**Finding the biaxial strain in the (001) plane that gives ZrSi4GeN8 (I-4) a chosen minimum direct gap**

At which biaxial strain in the (001) plane does the minimum direct gap of ZrSi4GeN8 (I-4) reach 2.37 eV, within 0.01 eV? This section answers the question with PBE calculations in VASP 6.6.1. The set of allowed settings is limited to -1.6, -0.8, 0, +0.8 and +1.6 %.

As a starting point, we take -1.6 %. The result is 2.42 eV.

The first run was made at an extreme setting, and the result was above the target. This leaves settings on one side only. We therefore try 0 % next and obtain 2.32 eV.

Following a straight line through the last two points, the target should lie near -0.80 %. So the next run is at -0.8 %, the closest setting, and gives 2.38 eV.

This is within the tolerance, so the search ends after three runs.